The target is a Debye temperature of 313 K for MgSe (zinc blende), with a tolerance of 6 K. The share of Se replaced by S is varied, and each setting is calculated with r2SCAN in VASP. Only the values 0, 25, 50 and 100 % can be sampled in the calculations.

We start at 100 %. The result is 381 K.

Run one used the outermost setting, and the value came out too high. The remaining settings are all on one side. The search moved to 50 %. This run gave 309 K.

This value is close enough to the target. The search is complete after two runs.